Our target is a transverse strain of -0.12 % for MgZnO2 (R-3m), with a tolerance of 0.03 %. The quantity to vary is the strain along [11-20] under uniaxial stress. Calculations are done with MACE-MPA-0 in MACE. Runs are possible only at the settings -1, -0.5, +0.5 and +1 %.

The first run is at +1 %. It gives -0.27 %. The value so far is too low. We know that a crystal that is stretched in one direction usually shrinks across it. This tells us which side to search. The next setting is -0.5 %, and it gives 0.14 %.

A linear estimate from the last two runs gives about +0.45 %. The nearest setting we can use is +0.5 %. There the value is -0.13 %. The value matches the target within the tolerance. The search is complete after three runs.